### Tuning the mean nearest-neighbour distance of InSnBiTe4 (single layer) by biaxial strain in its plane

Problem: find the biaxial strain in its plane at which the mean nearest-neighbour distance of InSnBiTe4 (single layer) reaches 3.076 Å within 0.001 Å. The mean nearest-neighbour distance is calculated with PBE in GPAW. Runs can be performed at -0.75, 0, +0.75 and +1.5 %, and at no other setting.

At 0 % the calculation yields 3.062 Å. Present result: too low. Relevant relation: stretching a crystal usually moves its atoms apart. Next setting: +0.75 %. Result at +0.75 %: 3.069 Å. A straight line through the two most recent runs puts the target at roughly +1.50 %. The next run uses +1.5 %, the closest possible setting, and yields 3.076 Å. With this result the target of 3.076 Å is reached within the tolerance, and the search stops.

The runs are summarized in the following table, in chronological order.

| strain (%) | mean nearest-neighbour distance (Å) |
|---|---|
| 0 | 3.062 |
| 0.75 | 3.069 |
| 1.5 | 3.076 |